Finding the strain along [001] under uniaxial stress at which HfSeS (P2_1/m) reaches a chosen transverse strain

Using GPAW and PBE+D3(BJ), we search for the strain along [001] under uniaxial stress at which HfSeS (P2_1/m) reaches a transverse strain of 0.14 % within 0.03 %. Calculations are available only at the following settings: -1.6, -0.8, +0.8 and +1.6 %.

Starting at -1.6 %, the calculation yields 0.29 %. Recall that a crystal that is stretched in one direction usually shrinks across it. The value so far being too high, the next run takes +0.8 %, and the result is -0.15 %. From a linear estimate based on the last two results, the target lies near -0.78 %. At -0.8 %, the closest setting, the result is 0.14 %. That value lies close enough to the target of 0.14 %, and the search stops after three runs.